In this example we search for a value of the strain along [0001] under uniaxial stress. At that value, the density of TaAgO3 (R-3c) should be 9.314 g/cm³, give or take 0.004 g/cm³. We use PET-MAD-S 1.6 in UPET 0.3.1 for every run. Only the following settings can be chosen for a run: -1.5, -0.75, 0, +0.75 and +1.5 %.

Let us start with 0 %. The result is 9.293 g/cm³.

The current value is too low. Here the physics helps, since stretching a crystal usually lowers its density. The next setting is therefore −1.5 %. It gives 9.337 g/cm³.

A straight line through the two latest points crosses the target at roughly −0.72 %. So we go to −0.75 %, the nearest setting. This gives 9.316 g/cm³.

The result is close enough to the target of 9.314 g/cm³. We can stop the search now.